Among 8 crystals that contain calcium, one with a formation energy of -3.009 eV/atom, within 0.100 eV/atom, is sought. Candidates are calculated one at a time with r2SCAN in the unnamed code. Earlier calculations give the volume per atom of each candidate, as listed below.

```
candidate             volume per atom (Å³)
CaCo2O4 (Pnma)                       9.294
Sr2CaMgCu4P4 (C2/m)                 18.698
Ba2SrCaCu4Bi4 (C2/m)                28.456
CaZn2 (P6/mmm)                      21.500
RbCa2Nb3O10 (P4/mmm)                14.365
CaTi2PbO6 (I-42m)                   11.706
CaNi2Ge2 (I4/mmm)                   16.357
Ca2Mg4Te5S (C2/m)                   26.783
```

Earlier results for crystals that contain calcium link volume per atom and formation energy: where the volume per atom is larger, the formation energy is mostly higher. This rule guides the search. The first calculation, for CaZn2, gives -0.285 eV/atom. That lies above the target. Choosing a smaller volume per atom leads to CaTi2PbO6, at 11.706 Å³, which gives -2.964 eV/atom. This crystal is the one that was looked for, so the search ends here.